At which biaxial strain in the (001) plane does the mean nearest-neighbour distance of Hg4Se3S (P-43m) reach 2.5947 Å, within 0.0010 Å? Calculations with PBEsol in VASP answer this. Calculations can be run at -2.4, -1.2, 0, +1.2 and +2.4 % only.

First run at 0 %: 2.6003 Å. The current value is too high. It is known that stretching a crystal usually moves its atoms apart. The next setting is therefore −1.2 %, giving 2.5953 Å. The result is within the tolerance, and the search stops.